**Finding the strain along [010] under uniaxial stress that gives Sc2AlGaO6 (Cm) a chosen volume per atom**

The aim is to find the strain along [010] under uniaxial stress at which Sc2AlGaO6 (Cm) has a volume per atom of 10.84 Å³, to within 0.01 Å³. Each trial setting is calculated with r2SCAN using the unnamed code. Runs are available at -3, -2, -1 and 0 % and at no other settings.

We begin at 0 % and obtain 10.97 Å³. The value obtained so far is too high. Since stretching a crystal usually gives it more volume, the next run uses -1 %, which gives 10.90 Å³.

Fitting a straight line through the last two runs, we expect the target near -1.9 %. The closest setting available is -2 %, and there the result is 10.84 Å³. This is within the tolerance, so the search is complete.